Setting the density of TiCo (CsCl type) by biaxial strain in the (001) plane

The aim is to find the biaxial strain in the (001) plane at which TiCo (CsCl type) has a density of 7.041 g/cm³ to within 0.010 g/cm³, using MEAM in LAMMPS 22 Jul 2025. Calculations can only be run at the following settings: -1.5, -0.75, 0, +0.75 and +1.5 %.

We started at 0 %, which gives 7.113 g/cm³. Because stretching a crystal usually lowers its density, a result that is too high calls for a move towards +1.5 %. That run gives 6.973 g/cm³. Linearly, the target should lie near +0.77 %. The closest setting available is +0.75 %, and it gives 7.045 g/cm³. That falls within the tolerance, which ends the search after three runs.

Every run mentioned above appears in the table that follows, listed in order of calculation.

```
strain (%)  density (g/cm³)
0                     7.113
1.5                   6.973
0.75                  7.045
```